For Pb4TeSe3 (C2/m), I searched for the biaxial strain in the (100) plane that brings the mean nearest-neighbour distance to 3.1218 Å ± 0.0010 Å. All runs used PET-MAD-S 1.6 in UPET. I can only run calculations at the following settings: -0.75, 0, +0.75 and +1.5 %.

Starting point: 0 %, result 3.1191 Å. At this point the result is too low. I know that stretching a crystal usually moves its atoms apart, so the next setting to try is +1.5 %. It gave 3.1284 Å. From a straight line through the last two runs I expected the target near +0.44 %. The run at +0.75 %, the nearest setting, gave 3.1246 Å. This search stops without a setting that meets the tolerance. The target of 3.1218 Å falls between the results of the adjacent settings 0 % and +0.75 %, and neither is close enough. The best available is 0 %, which gave 3.1191 Å. A linear estimate between them places the target at about +0.37 %.

For reference, I collect every run from this section below, in the order they were carried out.

```
strain (%)  mean nearest-neighbour distance (Å)
0                                        3.1191
1.5                                      3.1284
0.75                                     3.1246
```